The question is which of 8 crystals of two elements has a band gap of 0.8 eV, within 0.1 eV. The band gap is calculated with r2SCANh in the unnamed plane-wave code, one candidate at a time. Geometries come from a separate, earlier relaxation with r2SCAN. The table gives the known mean atomic mass of every candidate.

| candidate | structure | mean atomic mass (u) |
|---|---|---|
| Pb3O4 | Pbam | 97.9 |
| Li2O | antifluorite | 10.0 |
| SiC | R3m | 20.0 |
| GaAs | Pa-3 | 72.3 |
| GaAs | zinc blende | 72.3 |
| TiO2 | rutile | 26.6 |
| Si3Sn | C2/m | 50.7 |
| Si3Ge | C2/m | 39.2 |

Within crystals of two elements, those with a higher mean atomic mass have mostly shown a smaller band gap in earlier results, and the selection follows this rule.

Calculation starts with SiC, whose band gap comes out at 2.9 eV. This is too high, so a crystal with a higher mean atomic mass is next: Si3Sn, with 50.7 u. It gives 0.8 eV. This is the crystal sought, and the search ends.